Tuning the biaxial strain in the (001) plane to reach a chosen volume per atom in Hf2Ta3Nb2C7 (I4mm)

Here is the question. At which biaxial strain in the (001) plane does the volume per atom of Hf2Ta3Nb2C7 (I4mm) reach 11.69 Å³, within 0.04 Å³? We answer it with PBEsol calculations in VASP. The catch is that runs exist for -2, -1, 0, +1 and +2 % and for nothing in between.

First try: 0 %. That gives 11.29 Å³.
The value came out too low. What we know is that stretching a crystal usually gives it more volume. So +1 % is the sensible next step. It gives 11.48 Å³.
From a straight line through the last two runs, the target sits at roughly +2.1 %. Running at +2 %, the closest option, gives 11.67 Å³.
This is close enough to 11.69 Å³. We are done, after three runs.